To find the biaxial strain in the (0001) plane that brings the mean nearest-neighbour distance of K4BrCl3 (R-3m) to 3.178 Å (within 0.001 Å), a series of PBEsol calculations was run in VASP. Only the following settings can be checked: 0, +1, +2 and +3 %.

The first run, at 0 %, gives 3.149 Å. So far the value is too low, and stretching a crystal usually moves its atoms apart. On that basis +2 % is next. Outcome: 3.169 Å. From the last two points, a linear estimate places the target at about +2.9 %. The run at +3 %, the closest setting, returns 3.179 Å. The result meets the target (3.178 Å) within tolerance. Search complete.